# How we set the ionisation energy of LiHO (P4/nmm) by changing the number of layers

We wanted to find the number of layers at which LiHO (P4/nmm) had an ionisation energy of 4.594 eV, give or take 0.009 eV. For that we ran PBEsol+D3(BJ) in GPAW. The geometries came from an earlier relaxation with r2SCAN+D3(BJ). Only the settings 1, 2, 3 and 4 layers are admissible for the calculations.

At 2 layers, the starting point, the calculation gave 4.676 eV. Since the result was too high and one run said nothing about the direction, the next run went at 3 layers. It came out at 4.621 eV.

Since the last step had not gone far enough, we went on past it to 4 layers. That gave 4.596 eV. This was close enough to 4.594 eV, so no further runs were needed.